# Crystals that contain indium screened for bulk modulus

To identify a crystal with a bulk modulus of 144.8 GPa (tolerance 4.0 GPa) among 11 crystals that contain indium, candidates were calculated sequentially with PBEsol in VASP 6.6.1.

Values of mean nearest-neighbour distance for each candidate, from earlier calculations, are listed below.

```
candidate          structure  mean nearest-neighbour distance (Å)
InAgSe2                P-4m2                               2.6027
In2AsN                 P-4m2                               2.3246
ScInO3      cubic perovskite                               2.1717
Ti3InGe                Pm-3m                               2.5246
GaInN2                Pmc2_1                               1.9983
Sc2GaInO6                 R3                               2.0168
In2Cu2SeS3                C2                               2.3474
Al2InAsN2              I-4m2                               2.0758
GaIn3P4                 Pmm2                               2.4523
GaIn2Cu3O6              C2/m                               1.9009
In5Sb2As3              I-4m2                               2.7005
```

Earlier results for crystals that contain indium show that those with a larger mean nearest-neighbour distance mostly have a lower bulk modulus. This guides the choice of candidates.

First run: ScInO3, with a bulk modulus of 138.9 GPa.

Too low. Moving to a smaller mean nearest-neighbour distance, the next run is Al2InAsN2 (mean nearest-neighbour distance 2.0758 Å), with a result of 120.7 GPa.

Contrary to expectation, Al2InAsN2 lies further from the target. Factors other than the mean nearest-neighbour distance evidently matter, and the search goes on. Since the value is below the target, GaIn2Cu3O6 is chosen next for its smaller mean nearest-neighbour distance of 1.9009 Å. It yields 144.3 GPa.

With this result the target of 144.8 GPa is met. This is the crystal sought.